Pressure as a route to a target minimum direct gap in MgZnO2 (Cm)

Which pressure gives MgZnO2 (Cm) a minimum direct gap of 2.554 eV, within 0.006 eV, is determined here by calculations with r2SCAN in GPAW 26.7.0. Runs could be performed at 0, 2, 4 and 6 GPa and at no other settings.

A first calculation at 0 GPa gives 2.514 eV. With the first run placed at the extreme end of the range and its result too low, the search could only move in one direction. 2 GPa was therefore tried next, giving 2.555 eV. At 2 GPa, with 2.555 eV, the target of 2.554 eV is met.